For HfTaN2 (P-6m2), we look for the thickness of a film with (11-20) faces that brings the mean nearest-neighbour distance to 2.1369 Å, to within 0.0040 Å, using PET-OMat-S calculations in UPET 0.3.1. For this, the options are 4.6, 6.1, 7.6 and 9.1 Å, with nothing outside that list.

First up is 7.6 Å, giving 2.1209 Å. This is too low, and the right direction is not yet known. At 6.1 Å, the second run gives 2.0948 Å. That step went the wrong way. At 9.1 Å, on the other side, the result is 2.1390 Å. That falls within tolerance, which finishes the search in three runs.